Which shear strain between [010] and [100] gives WMoN2 (Pmm2) a mean nearest-neighbour distance of 2.152 Å? A result within 0.002 Å counts as a hit. Runs are made with PBEsol in VASP. The calculations can be done only at 0, +2.25, +4.5 and +6.75 %.

A first run at 0 % gives 2.161 Å.

The first run used the setting at one end of the range, and its result was too high. Only settings on one side of it are left. The next run uses +2.25 %. It gives 2.151 Å.

This value is close enough to the target. No further runs are needed.